Target: a volume per atom of 12.19 Å³ ± 0.20 Å³, among 13 crystals that contain oxygen. Each volume per atom is calculated individually with MACE-MPA-0 in MACE 0.3.16.

The table below lists the known mean atomic mass for every candidate.

```
candidate    structure  mean atomic mass (u)
MgRh4O8            R3m                    43
HfCdCu2O4        P-3m1                    60
BaCaNb2O6        Fm-3m                    46
Ti3NO3            R-3m                    29
SiGe3O8           Pmmm                    31
BaSrAg4O4           C2                    72
RbPH2O4           Fdd2                    23
NaYC2O6             C2                    23
Na7LiB4O10          P1                    17
BaZr2PbO6         P4mm                    62
Ti2SnPb3O9        P4mm                    65
Ga2CdO4         spinel                    45
Si3GeSn4O16       Immm                    37
```

The choice of candidate follows a trend seen in earlier results for crystals that contain oxygen: a higher mean atomic mass mostly comes with a larger volume per atom.

1. We start with HfCdCu2O4. Its volume per atom comes out as 14.20 Å³.
2. Since the value is too high, we choose BaCaNb2O6, whose mean atomic mass is lower at 46 u. The result is 13.73 Å³.
3. The result is above the target. We move to a lower mean atomic mass and try Si3GeSn4O16 (37 u), which gives 10.43 Å³.
4. A linear estimate from the last two results points to a mean atomic mass near 42 u. The closest remaining candidate is MgRh4O8, at 43 u, with a result of 12.33 Å³.

The search therefore ends here, with this crystal as the one sought.